Screening crystals of space group P3m1 for a given effective electron mass

The aim of this search is an effective electron mass of 0.08 mₑ within 0.01 mₑ among 9 crystals of space group P3m1. The effective electron mass of each candidate was calculated individually with LDA in SIESTA. Before these calculations, I relaxed all structures with PBE.

Each candidate's band gap was already available from earlier calculations. I list them here.

<table>
<tr><th>candidate</th><th>band gap (eV)</th></tr>
<tr><td>Al3InN4</td><td>1.5</td></tr>
<tr><td>Sc2GaN3</td><td>2.0</td></tr>
<tr><td>RbLiS2</td><td>0.9</td></tr>
<tr><td>ZrHfSnO6</td><td>2.3</td></tr>
<tr><td>Zn3HgS4</td><td>0.7</td></tr>
<tr><td>Mg2Zn2TeSe3</td><td>0.6</td></tr>
<tr><td>MnCd2SeS2</td><td>0.3</td></tr>
<tr><td>Al2GaN3</td><td>3.1</td></tr>
<tr><td>Mg8Te3Se4S</td><td>1.4</td></tr>
</table>

To choose among the candidates, I relied on earlier results for crystals of space group P3m1: in these, the effective electron mass is mostly larger where the band gap is larger.

The effective electron mass of Zn3HgS4, the first candidate, is 0.11 mₑ.

Since the result exceeds the target, the next candidate has a smaller band gap. I took Mg2Zn2TeSe3 (0.6 eV) and obtained 0.11 mₑ.

To bring the result down, I turned to MnCd2SeS2, which has a smaller band gap of 0.3 eV. Its result is 0.08 mₑ.

This crystal is therefore the one I was looking for.